We searched for the biaxial strain in the (0001) plane that gave Hg2SeS (P3m1) a mean nearest-neighbour distance of 2.6154 Å, within 0.0010 Å. The calculations used PBE in GPAW 26.7.0. The answer had to come from runs at -2.25, -1.5, -0.75 and 0 %. Those were the only settings allowed.

The first run was at 0 %. It gave 2.6302 Å. We had a value that was too high. The physics was clear: stretching a crystal usually moves its atoms apart. So -0.75 % came next. Its result was 2.6226 Å. We drew a straight line through the last two results. It hit the target near -1.46 %. We ran the closest setting, -1.5 %, and got 2.6150 Å. That fell within the tolerance. No further run was needed.